We search 12 crystals that contain zinc for a band gap of 0.62 eV, allowing 0.09 eV. The band gap of each candidate is computed separately with LDA in CP2K. The table lists the formation energy for each candidate, taken from earlier calculations.

| candidate | formation energy (eV/atom) |
|---|---|
| Zn4Te3Se (Pmm2) | −0.4750 |
| LaZnNi (P-62m) | −0.3191 |
| Mg6ZnCdSe8 (C2/m) | −1.0033 |
| Zn3CdS4 (P3m1) | −0.8496 |
| ZnSn2O3 (C2/m) | −1.3591 |
| CdZnS2 (P3m1) | −0.7683 |
| MgZn2Al2Si3N8 (Pm) | −1.2643 |
| ZnCu (R-3m) | −0.0798 |
| ZnHgSe2 (P3m1) | −0.4065 |
| ZnSiGe2Te2 (R3m) | 0.0418 |
| MgZn3Si2Ge2N8 (P1) | −0.9471 |
| Zn3CdS2O2 (Amm2) | −1.1106 |

Among crystals that contain zinc, a higher formation energy has mostly gone with a smaller band gap in earlier results, and the search uses this as a guide. We begin with Zn3CdS4, which gives 1.43 eV. The result exceeds the target. We move to a higher formation energy and take ZnHgSe2 (−0.4065 eV/atom), which yields 0.00 eV. From the last two results, a linear estimate points to a formation energy of roughly −0.5986 eV/atom. Among those left, Zn4Te3Se is closest with −0.4750 eV/atom. It returns 1.04 eV. Status: no match found. The rule guiding the search, together with the results so far, puts the required formation energy between −0.4750 eV/atom and −0.4065 eV/atom. None of the candidates not yet computed lies there. Closest result: Zn4Te3Se, with 1.04 eV.